We look for the share of W replaced by Nb at which W3O8 (Cmmm) has a volume per atom of 12.280 Å³. A result within 0.080 Å³ of this counts as a match. All runs use PBE in CP2K 2026.2. We cannot choose any setting we like here. The only ones we can run are 0, 33.3, 66.7 and 100 %.

To start, we run the calculation at 100 %. It gives 12.460 Å³. A value that is too high at an extreme setting narrows the search a good deal: only the settings on one side are left. Following this, we move on to 33.3 %. The calculation gives 11.793 Å³. The last two runs define a straight line, and that line reaches the target near 82 %. The closest setting on offer is 66.7 %. It gives 12.059 Å³. Here no available setting gives the target. The neighbouring settings 66.7 % and 100 % give results on either side of 12.280 Å³, yet both fall outside the tolerance. The nearest result comes from 100 %, which gives 12.460 Å³. If we draw a straight line between the two results, it meets the target at about 85 %.